At which uniaxial strain along z does SiC (zinc blende) have an energy above the undeformed crystal of 8.0 meV/atom? Tolerance 0.6 meV/atom. Runs use r2SCAN in the unnamed code. Settings are limited to +0.5, +1, +1.5, +2, +2.5 and +3 %. Other values cannot be run.

Started at +1.5 %. Result: 3.0 meV/atom. Value too low at this point. The energy rises as the crystal is deformed further, so we try +2 % next. The run gives 5.3 meV/atom. Step helped, but too small. Continued to +2.5 %. Value: 8.3 meV/atom. This meets the target of 8.0 meV/atom. Done after three runs.